Which of 15 films that contain silicon has an ionisation energy of 4.944 eV, within 0.200 eV? We calculate the ionisation energy for one candidate at a time with PBE in GPAW with local orbitals. Below is the band gap for each candidate. These values come from earlier calculations.

```
candidate          crystal structure                    film  band gap (eV)
Si3GeSn2(11-20)                 P3m1         8.4 Å, H-capped          1.258
Si3Ge2SnC2(11-20)               P3m1                   3.6 Å          0.726
MgSiO3(100)                     C2/m                   5.2 Å          2.607
SiGeO4(110)                   I4_1md                   8.7 Å          2.647
CdSiN2(11-20)                    R3m                   6.3 Å          0.645
K2SiHF5(110)                       –  12 Å, H at the surface          4.632
SiC(10-10)                    P6_3mc         8.0 Å, H-capped          2.830
Si5Sn(11-20)                    P3m1         8.0 Å, H-capped          1.270
SrCaSi(100)                     Pnma                   8.1 Å          0.211
ZrSiO4(100)                    I-4m2                   7.5 Å          3.003
SiO2(110)                        I-4                  12.5 Å          4.187
Mg4SiGe(11-20)                  R-3m                   9.0 Å          0.370
Si2GeC(11-20)                    R3m                   3.6 Å          0.859
Si3N4(0001)                   P6_3/m                   7.3 Å          1.796
SnSiO4(010)                     Cmmm                  13.0 Å          1.244
```

The choice follows a trend seen in earlier results for films that contain silicon. When the band gap is larger, the ionisation energy is mostly higher too. We start with Si3N4(0001). It gives 5.564 eV. Too high. We pick a candidate with a smaller band gap, SnSiO4(010) (1.244 eV). The result is 7.126 eV. SnSiO4(010) goes the wrong way. The band gap alone does not decide the result. We continue. Since the value is too high, a candidate with a smaller band gap is chosen next. This is SrCaSi(100), whose band gap is 0.211 eV, and its result is 2.195 eV. A linear estimate from the last two results gives a band gap of about 0.787 eV. The closest remaining candidate is Si3Ge2SnC2(11-20), at 0.726 eV. The result is 4.575 eV. By a straight line through the last two points, the target lies at a band gap near 0.806 eV. We pick Si2GeC(11-20), with 0.859 eV. It gives 4.890 eV. This crystal is the match. The search took five runs.